### Search among crystals of three elements for a target maximum zone-centre phonon frequency without LO shift

Candidates: 11 crystals of three elements. Wanted: a maximum zone-centre phonon frequency without LO shift of 271.90 cm⁻¹, allowing 20.00 cm⁻¹. Each is calculated in turn with PBE in VASP 6.6.1.

Known mean atomic mass for all candidates:

| candidate | structure | mean atomic mass (u) |
|---|---|---|
| Al2GaAs3 | I-4m2 | 58 |
| Mg2CdN2 | P-3m1 | 38 |
| SnSiO4 | Cc | 35 |
| Pb4Se3S | Pm-3m | 137 |
| MgGeO3 | R32 | 29 |
| Cd3SeS2 | P3m1 | 80 |
| Ga2SeS2 | Imm2 | 57 |
| In2SbN | P-4m2 | 91 |
| ZnGeN2 | R-3m | 42 |
| CoNiRu2 | P4/mmm | 80 |
| Cs3Br2Cl | P-6m2 | 99 |

Guide for the search: among crystals of three elements, the mean atomic mass and the maximum zone-centre phonon frequency without LO shift have mostly moved in opposite directions in earlier results, a higher mean atomic mass going with a lower maximum zone-centre phonon frequency without LO shift.

The first crystal calculated is Cs3Br2Cl, giving 119.82 cm⁻¹. That is below the target. Moved to a lower mean atomic mass with Cd3SeS2, at 80 u. Result: 277.72 cm⁻¹. Match found: this is the crystal that was looked for. Search closed.